## Finding the share of In replaced by Si that gives Al3In2Sb5 (R3m) a target lattice parameter a

The goal is the share of In replaced by Si that brings the lattice parameter a of Al3In2Sb5 (R3m) to 4.4853 Å, within 0.0010 Å. We calculate with MACE-MPA-0 in MACE 0.3.16. Runs exist only at the following settings: 0, 7.14, 12.5 and 25 %.

We start at 0 % and obtain 4.5028 Å. A value that is too high at the outermost setting leaves only one direction open. The search therefore tries 7.14 % next and obtains 4.4902 Å.

The direction is right but the step is too small. A run further on, at 12.5 %, gives 4.4849 Å. That matches the target of 4.4853 Å within the tolerance, and the search ends after three runs.

The table below lists every run described above, in the order we made them.

| share replaced (%) | a (Å) |
|---|---|
| 0 | 4.5028 |
| 7.14 | 4.4902 |
| 12.5 | 4.4849 |